Problem: from 8 crystals of space group I-4m2, find a crystal with an elastic constant C12 of 100 GPa (tolerance 3 GPa). The elastic constant C12 is computed with PBE in VASP 6.6.1 for one candidate at a time.

The formation energy of each candidate is known from earlier calculations and is listed below.

| candidate | formation energy (eV/atom) |
|---|---|
| ScNbSi2O8 | -2.89 |
| YNbSi2O8 | -2.90 |
| AlGa2N3 | -0.77 |
| Cd3Hg2Te4Se | -0.36 |
| ZrHfO4 | -3.51 |
| Al3As2P | -0.53 |
| LaNbSi2O8 | -2.79 |
| ZrNiPtSi2 | -0.85 |

For crystals of space group I-4m2, earlier results suggest that a higher formation energy usually comes with a lower elastic constant C12, so the choice follows that trend.

The search begins with ScNbSi2O8, and the result is 68 GPa.

This is too low, so a crystal with a lower formation energy is taken next: ZrHfO4, with -3.51 eV/atom. It gives 102 GPa.

This crystal is the one sought, and the search ends.